**Screening crystals that contain calcium for a target Debye temperature**

This search covers 10 crystals that contain calcium. The target is a Debye temperature of 363 K, within 6 K. PET-OMat-S calculations in UPET are run for one candidate at a time. For each candidate, the mean nearest-neighbour distance is already available from earlier calculations. These values are collected in the following table.

```
candidate   structure  mean nearest-neighbour distance (Å)
Ca2GeSn          Amm2                               2.9744
Ca2LaFeO6         R-3                               2.0522
BaCaMg4P4        P2/m                               2.6983
CaPbH4         Pmn2_1                               2.2883
CaZn4Pd          Cmmm                               2.7106
Ca3SiTe         P-6m2                               3.1163
CaMnSeS           R3m                               2.7274
CaClF          P4/nmm                               2.5787
BaCaLi2As2      P-3m1                               2.8490
CaMg2        P6_3/mmc                               3.2548
```

Among crystals that contain calcium, a larger mean nearest-neighbour distance mostly goes with a lower Debye temperature. The search uses this rule to choose the next candidate. The first candidate is BaCaLi2As2. Its Debye temperature comes out as 312 K. The target is higher than this result. A candidate with a smaller mean nearest-neighbour distance is therefore chosen. CaClF, at 2.5787 Å, gives 361 K. This matches the target of 363 K within the tolerance. It is the crystal that was sought.